This search asks which of 10 crystals that contain hafnium reaches a band gap of 4.928 eV, with a tolerance of 0.200 eV. The calculations use r2SCAN in GPAW and treat the candidates one by one. The geometry of each crystal was taken from a previous relaxation, which used PBE as its method. Before calculating anything, we collect the known mean atomic mass of every candidate in a table.

| candidate | structure | mean atomic mass (u) |
|---|---|---|
| Cs2BaHfS4 | P-3m1 | 88.73 |
| HfTiPb2O6 | Pmm2 | 73.68 |
| HfTi2C3 | P-3m1 | 51.71 |
| HfSe2 | I-42d | 112.14 |
| CaSc2HfO6 | R3 | 40.45 |
| MgHfO3 | R-3 | 50.16 |
| ZrHfCu2Si4 | P4mm | 63.64 |
| Zr3HfO8 | Amm2 | 48.35 |
| ZrHfO4 | Cmmm | 55.62 |
| HfNbC2 | Fmmm | 73.85 |

Earlier results for crystals that contain hafnium show that those with a higher mean atomic mass mostly have a smaller band gap, and we can use this to guide our choice.

1. A first calculation for HfSe2 gives 2.276 eV.
2. Since the result is too low, the next candidate should have a lower mean atomic mass. Cs2BaHfS4, at 88.73 u, gives 0.000 eV.
3. With Cs2BaHfS4, the value went the wrong way, so the mean atomic mass cannot be the only thing that counts. The search goes on. To bring the value up toward the target, we pick a crystal with a lower mean atomic mass, namely CaSc2HfO6 with 40.45 u. It yields 5.005 eV.

Since this result falls within the tolerance, we have found the crystal that matches 4.928 eV, after three runs.